## Screening crystals of three elements by elastic constant C12

The task is to find which of 11 crystals of three elements has an elastic constant C12 of 19.91 GPa, within 3.00 GPa. The elastic constant C12 is calculated for one candidate at a time, with PET-MAD-S 1.6 in UPET. Each candidate already has a calculated mean nearest-neighbour distance. The values are as follows.

| candidate | structure | mean nearest-neighbour distance (Å) |
|---|---|---|
| InB2P3 | R3 | 2.07 |
| HgPbTe2 | R-3m | 3.14 |
| Ta4MoC5 | R-3m | 2.21 |
| ZrSi4C5 | P3m1 | 1.92 |
| Sc5PN4 | I4/m | 2.20 |
| Al2HgTe4 | I-4 | 2.67 |
| BeHgS2 | P3m1 | 2.20 |
| GaAlSb2 | P3m1 | 2.67 |
| K2AgAs | P6_3/mmc | 3.07 |
| Ca3AsF3 | Pm-3m | 2.68 |
| TlPbI3 | cubic perovskite | 3.39 |

Earlier results cover crystals of three elements. In them, a lower elastic constant C12 usually accompanies a larger mean nearest-neighbour distance. That trend guides which candidate comes next.

First candidate: ZrSi4C5. The calculation gives 95.51 GPa.

The result is above the target. So a crystal with a larger mean nearest-neighbour distance comes next: Ca3AsF3, at 2.68 Å. It yields 16.01 GPa.

Too low. The next pick is Al2HgTe4, whose mean nearest-neighbour distance is smaller, at 2.67 Å. The result is 19.32 GPa.

That is the crystal looked for. No further candidates are needed.